# Reaching a chosen volume per atom in InPt3 (Cu3Au type) by adjusting the biaxial strain in the (001) plane

This work finds, by PBEsol calculations with Quantum ESPRESSO, the biaxial strain in the (001) plane for which the volume per atom of InPt3 (Cu3Au type) equals 15.67 Å³ to within 0.01 Å³. We considered exclusively the values -1.5, -1, -0.5 and 0 %.

At 0 %, the initial calculation yields 15.86 Å³. At this stage the result is too high. It is known that stretching a crystal usually gives it more volume. The search therefore moves to −1 %, which yields 15.73 Å³.

Following a straight line through the latest pair of runs points to roughly −1.46 %. The calculation at −1.5 % returns 15.67 Å³. Agreement with the target of 15.67 Å³ is within the tolerance, which concludes the search after three runs.